Finding the biaxial strain in the (001) plane that gives SiGe (P2_1/m) a wanted density

Question: what biaxial strain in the (001) plane gives SiGe (P2_1/m) a density of 3.88 g/cm³, within 0.01 g/cm³? Runs at several settings with PBEsol in GPAW answer it. Possible runs are restricted to the settings -2, -1, 0, +1 and +2 %.

A first calculation at +2 % gives 3.78 g/cm³. The value so far is too low. Since stretching a crystal usually lowers its density, the next setting should lie on the side that corrects this, so the next run uses +1 %. It gives 3.84 g/cm³.

Drawing a straight line through the last two points puts the target near +0.3 %. We run at 0 %, the closest setting, and get 3.90 g/cm³. Result: no setting found. Between 0 % and +1 % there is no further setting to try, and the target 3.88 g/cm³ lies between their results without either being within the tolerance. Closest: 0 %, 3.90 g/cm³. Estimated crossing by a straight line: about +0.3 %.

The runs made so far are gathered in the following table, in order.

```
strain (%)	density (g/cm³)
2	3.78
1	3.84
0	3.90
```